Finding the right biaxial strain in the (001) plane for a chosen minimum direct gap in CsCl (rock salt)

The goal is a minimum direct gap of 7.676 eV for CsCl (rock salt), give or take 0.006 eV. The question is what biaxial strain in the (001) plane gets there. We use G0W0@PBE calculations in ABINIT to find out. A separate method, PBEsol, was used earlier to relax the crystal structures. Runs were possible at a fixed set of settings only. These were -2, -1, 0, +1 and +2 %.

At −1 %, the calculation gives 7.660 eV. This falls short of the target. A single run cannot show the trend, so we test 0 %. It gives 7.642 eV. Draw a straight line through the last two points. It reaches the target near −1.9 %. At −2 %, the nearest option, the result is 7.676 eV. That meets the target of 7.676 eV, so the search is over.

Here are all the runs from this search, in the order they were carried out.

\begin{tabular}{lr}
\hline
strain (\%) & minimum direct gap (eV) \\
\hline
-1 & 7.660 \\
0 & 7.642 \\
-2 & 7.676 \\
\hline
\end{tabular}